## ZnCd4Te5 (Cm): volume per atom as a function of biaxial strain in the (001) plane

The question addressed was at what biaxial strain in the (001) plane the volume per atom of ZnCd4Te5 (Cm) would be 32.317 Å³, with a tolerance of 0.040 Å³. It was answered by a series of Stillinger-Weber calculations in LAMMPS. Only the settings -1.5, -1, -0.5 and 0 % were accessible to the calculations.

A first calculation was carried out at 0 % and gave 32.779 Å³. The current value was too high, and because stretching a crystal usually gives it more volume, the search turned to the side this implied. At -0.5 % the result was 32.603 Å³. Drawing a straight line through the two most recent results gave an estimate of about -1.31 %. At -1.5 %, the nearest setting available, the value was 32.248 Å³. With the target enclosed by the runs at -1.5 % and -0.5 %, the next calculation was carried out at -1 % and yielded 32.425 Å³. Between the neighbouring settings -1.5 % and -1 % the value passed the target of 32.317 Å³, yet both results remained outside the tolerance. Setting -1.5 % gave the closest value, 32.248 Å³, and a straight line through the two results reached the target near -1.31 %.